The density of AgGaS2 (I-42d) is to be brought to 4.086 g/cm³, within 0.040 g/cm³, by choosing the share of Ga replaced by Al. HSE06 calculations in VASP are used. Calculations are available only at 0, 25, 50, 75 and 100 %.

The first run is made at 50 %. The result is 4.248 g/cm³. The value is too high. With only one run, the direction is unclear. A run at 0 % gives 4.620 g/cm³. A linear estimate from the last two runs puts the target near 72 %. The closest setting is 75 %, which gives 4.059 g/cm³. This is within the tolerance, and the search ended.

A full list of the runs follows. The table keeps the order in which they were made.

```
share replaced (%)  density (g/cm³)
50                            4.248
0                             4.620
75                            4.059
```